**Locating a target electron affinity for Al2O3 (R-3c) by varying the thickness of a film with (0001) faces**

The question is at which thickness of a film with (0001) faces the electron affinity of Al2O3 (R-3c) reaches 2.14 eV, to within 0.03 eV. Calculations with VASP at the PBEsol level are used to answer it. Calculations are, however, available only at 4.3, 8.7, 13 and 17.4 Å, so the answer must be drawn from these settings alone.

The first run, at 17.4 Å, gives 1.66 eV.

At the extreme setting tried first, the value came out too low. This leaves only the settings on one side of it, and of these 13 Å is the next to be tried, yielding 1.69 eV.

The change was in the right sense but too small, and 8.7 Å, beyond the last setting, is tried next. This yields 1.78 eV.

Continuing in the same direction to 4.3 Å, one obtains 2.16 eV.

This agrees with the target of 2.14 eV to within the tolerance, and the search ends after four runs.